**Finding the share of Ge replaced by Si that gives Ge2SnN4 (Pm) a chosen lattice parameter b**

At which share of Ge replaced by Si does the lattice parameter b of Ge2SnN4 (Pm) reach 3.195 Å, within 0.006 Å? Calculations with PBEsol in the unnamed plane-wave code answer this. The choice is limited to 0, 25, 50, 75 and 100 %, since runs are possible only there.

Starting at 75 %, the value is 3.092 Å. Too low, but a single run gives no direction. A second run at 100 % gives 3.063 Å. The value moved away from the target, so the search turns to 25 %. It gives 3.158 Å. Right direction, not far enough: the next run, at 0 %, gives 3.192 Å. The search therefore ends, since the result is within the tolerance.